The aim is to locate the biaxial strain in the (0001) plane for which the in-plane stress of AlGa3O6 (R3) comes to -15.672 GPa within 1.000 GPa, using MACE-MPA-0 in MACE. Only -3, -1.5, +1.5 and +3 % are available as settings for the runs.

Starting at +3 %, the calculation yields 12.384 GPa. The value so far is too high, and since more stretching needs more tensile stress, the next setting to try is +1.5 %, which gives 6.544 GPa. From a straight line through the last two runs, the target should be met at around -4.2 %. The closest setting is -3 %, and it gives -15.356 GPa. That meets the target within the tolerance, so we can stop here.